Among 11 crystals that contain lithium, we seek one with a Debye temperature of 584.9 K ± 9.0 K, computing candidates in turn with PET-OMAD-S using UPET 0.3.1.

Already known for all candidates is the mean atomic mass, shown below.

```
candidate,structure,mean atomic mass (u)
Li3NbS4,P-43m,30.2
Li8Se3S,Pm-3m,27.0
KLi3I4,Pm-3m,70.9
LiInSn,half-Heusler,80.2
Li3Bi,Fm-3m,57.4
Li4BrCl3,Pm-3m,26.8
Li3Bi,P6_3/mmc,57.4
Li4Zn4As3P,P-43m,45.4
Li3Al2,R-3m,15.0
NaLiHgTe2,P-4m2,97.1
LiMoS2,R-3m,41.8
```

Guided by earlier results, in which crystals that contain lithium with a higher mean atomic mass mostly show a lower Debye temperature, the search proceeds accordingly. The first candidate, NaLiHgTe2, gives 158.9 K. The value is too low. Li3Al2, with a lower mean atomic mass (15.0 u), gives 588.0 K. This crystal fulfils the requirement, and the search is complete after two runs.